We search 13 crystals of space group R3m for a density of 4.4 g/cm³, within 0.1 g/cm³, calculating one candidate at a time with SevenNet-0+D3(BJ) in SevenNet 0.13.0.

The known mean atomic mass of the candidates is as follows.

```
candidate   mean atomic mass (u)
In2AsP                      83.9
MoO2                        42.6
Mg2AsBr                     50.9
AlInAs2                     72.9
Ga2AsP                      61.3
AlGaIn2Sb4                 101.7
Ga5As3P2                    63.5
ScInO3                      41.6
Sb2Te2S                    106.2
InSe                        96.9
YBiTe3                     136.1
Zn5Pb2Te6S                 109.9
Zn5Te3Se2                   86.8
```

Earlier results for crystals of space group R3m show that those with a higher mean atomic mass mostly have a higher density. This trend guides the choice of candidates.

A first calculation for In2AsP gives 5.2 g/cm³. The value is too high, so we turn to Ga2AsP, whose mean atomic mass is lower at 61.3 u. Its result is 4.8 g/cm³. This lies above the target. With its lower mean atomic mass of 50.9 u, Mg2AsBr is calculated next and gives 3.0 g/cm³. The search produced no match. Its rule and the results obtained narrow the required mean atomic mass to between 50.9 u and 61.3 u, and no candidate still untested lies in that range. Of the crystals computed, Ga2AsP gave the closest value, 4.8 g/cm³.